**Crystals of four elements: selection by formation energy**

Target: a formation energy of -0.461 eV/atom, within 0.090 eV/atom, among 11 crystals of four elements. Each candidate is calculated separately with LDA in SIESTA.

For each candidate, the mean nearest-neighbour distance from earlier calculations is as follows.

```
candidate,structure,mean nearest-neighbour distance (Å)
CaMg2AsN,P4/mmm,2.324
TaMoTe2Se2,P-6m2,2.661
BaTaNO2,P4mm,2.126
MgZnGeSb2,P-6m2,2.646
AlGa2As2N,I-4m2,2.238
TaPtAs2I2,Pm,2.616
HfTiW2Mo2,Imm2,2.757
Al4SbAsP2,Cm,2.405
TiBPN,P-6m2,1.889
AlGa6InO12,P1,1.855
TaWSiC,R3m,2.253
```

Among crystals of four elements, a larger mean nearest-neighbour distance mostly goes with a higher formation energy, according to earlier results. The choice of the next candidate follows this trend. The first candidate is MgZnGeSb2. Its formation energy comes out as 0.100 eV/atom. The value is above the target. The next candidate, CaMg2AsN, has a smaller mean nearest-neighbour distance (2.324 Å) and gives -1.139 eV/atom. By a linear estimate, the target corresponds to a mean nearest-neighbour distance of roughly 2.500 Å. Of those left, Al4SbAsP2, at 2.405 Å, is the closest and yields -0.431 eV/atom. This meets the target within the tolerance, and the search among the crystals ends here.